The following runs, performed with PET-MAD-S 1.6 in UPET 0.3.1, seek the biaxial strain in the (0001) plane that brings the volume per atom of InAgO2 (R-3m) to 14.635 Å³, with a tolerance of 0.020 Å³. Calculations are available only at the following settings: -1, -0.5, 0, +0.5 and +1 %.

The search begins at 0 %, where the result is 14.736 Å³. So far the result is too high. It is known that stretching a crystal usually gives it more volume. The search therefore moves to -1 %, which yields 14.522 Å³. A linear estimate based on the last two results places the target near -0.47 %. The closest setting that can be used is -0.5 %, and it yields 14.629 Å³. This is close enough to the target of 14.635 Å³ to satisfy the tolerance. The search therefore ends, having required three runs.